Task: find the biaxial strain in the (001) plane at which the strain normal to the plane of Al2O3 (C2/m) reaches 0.357 % within 0.080 %, using PBE calculations in CP2K. The calculations can be run at -1.6, -0.8, +0.8 and +1.6 % and at no other setting.

At −1.6 %: 0.844 %. So far the value is too high, and a crystal that is stretched in a plane usually gets thinner across it. This points to −0.8 %, giving 0.400 %. This matches 0.357 % within the tolerance. The search ends after two runs.